Among 10 crystals of space group Pm that contain carbon, a crystal is sought whose minimum optical phonon frequency equals 93.3 cm⁻¹, within 4.0 cm⁻¹. Each candidate is calculated in turn with PET-OMat-S in UPET 0.3.1. Values of the bulk modulus, taken from earlier calculations, are shown for every candidate in the table.

\begin{tabular}{lr}
\hline
candidate & bulk modulus (GPa) \\
\hline
Si3Sn5C4 & 85.72 \\
Fe2Co2BC & 216.26 \\
ZrSiC2 & 176.54 \\
Si3Ge8C & 72.26 \\
Ta3CrCN3 & 323.87 \\
Nb2W3C2N3 & 353.91 \\
Ta2WCN2 & 310.85 \\
Ta2NbCN2 & 284.01 \\
Si5Ge4Pb3C4 & 68.13 \\
TiSiC2 & 175.64 \\
\hline
\end{tabular}

Guided by earlier results for crystals of space group Pm that contain carbon, in which a higher bulk modulus mostly came with a higher minimum optical phonon frequency, the search picks its candidates accordingly. As a starting point, Nb2W3C2N3 is calculated, giving a minimum optical phonon frequency of 156.3 cm⁻¹. Since the result exceeds the target, the next candidate is Fe2Co2BC, with a lower bulk modulus of 216.26 GPa. Its result is 145.3 cm⁻¹. Because the last result is too high, Si3Sn5C4 is chosen next for its lower bulk modulus, 85.72 GPa. It yields 62.3 cm⁻¹. The value is below the target. Moving to a higher bulk modulus, the search turns to TiSiC2 (175.64 GPa), which gives 95.3 cm⁻¹. This crystal is therefore the one sought, and the search ends.